Here's a search for the biaxial strain in the (010) plane at which ZrSi2Ge2SnN8 (Pm) has a volume per atom of 13.4 Å³ (tolerance 0.1 Å³). All runs are PET-OMAD-S, done in UPET. For reference, the setup only allows runs at -3, -1.5, 0, +1.5 and +3 %.

Starting at -3 %, the result is 12.5 Å³.

The current value is too low, and stretching a crystal usually gives it more volume. That makes 0 % the sensible next step. It gave 13.1 Å³.

Drawing a straight line through the last two results puts the target at roughly +1.5 %. The closest available setting, +1.5 %, gives 13.4 Å³.

That sits within the tolerance of the target, so no further runs are needed. Total: three runs.